Using VASP with PBEsol, several runs were made to find the pressure at which CeO2 (fluorite) has a band gap of 2.027 eV, allowing a difference of 0.006 eV. It should be kept in mind that runs are possible only at 0, 2.5, 5 and 10 GPa.

The value at 0 GPa, the first setting tried, is 1.961 eV. Since the first result was too low and it came from the setting at the very end of the range, the search had to move in the only direction left. This led to 5 GPa, which gave 2.029 eV.

With this value inside the tolerance, the search is finished. If the runs are interpolated, the setting for exactly 2.027 eV comes out as about 4.85 GPa.